**Strain along [100] under uniaxial stress and the band gap of V2MoO8 (Cmm2)**

In this example, runs with vdW-DF-cx in VASP 6.6.1 are made at different settings of strain along [100] under uniaxial stress until the band gap of V2MoO8 (Cmm2) lies within 0.01 eV of 1.00 eV. All calculations used structures previously relaxed with r2SCAN. Runs can be carried out at -1, 0, +1 and +2 %, and at no other setting.

Starting at +1 %, the calculation gives 0.89 eV. The result falls short of the target, but from one run alone the direction of change is unknown. A second run at +2 % gives 0.86 eV. Since the last step led away from the target, the next run is at 0 %, on the other side. It yields 0.94 eV. From a linear estimate based on the last two runs, the target should be reached at roughly -1.5 %. The nearest available setting is -1 %, so the next run is made there. It gives 1.00 eV. The result lies within the tolerance of the target value, and the search stops after four runs.